**Worked exercise: searching crystals that contain sulfur for a given effective hole mass**

Exercise: search 10 crystals that contain sulfur for an effective hole mass of 0.74 mₑ. The tolerance is 0.04 mₑ. We calculate one candidate at a time with r2SCAN+D3(BJ)-ATM+SOC in the unnamed code. We already know the band gap for every candidate from earlier calculations. They are collected in the following table.

\begin{tabular}{lr}
\hline
candidate & band gap (eV) \\
\hline
InS (R-3m) & 1.19 \\
PtSnS4 (P2/m) & 1.34 \\
SnS2 (CdI2 type) & 1.82 \\
PtSn3S8 (P-3m1) & 1.70 \\
Pt3SnS8 (P-3m1) & 1.20 \\
H4CSN2 (Pmc2\_1) & 3.71 \\
PtS2 (CdI2 type) & 0.95 \\
In4Te2SeS (P3m1) & 0.30 \\
W3MoS8 (P-6m2) & 0.93 \\
Al4Te2SeS (P3m1) & 1.14 \\
\hline
\end{tabular}

Earlier results give us a guide for crystals that contain sulfur. The band gap and the effective hole mass mostly rise together in them. So a larger band gap points to a larger effective hole mass. A first calculation for PtSnS4 yields an effective hole mass of 1.02 mₑ. The result exceeds the target. The next candidate should have a smaller band gap. We take W3MoS8, whose band gap is 0.93 eV, and obtain 0.72 mₑ. This is within the tolerance. So this crystal is the one we were looking for.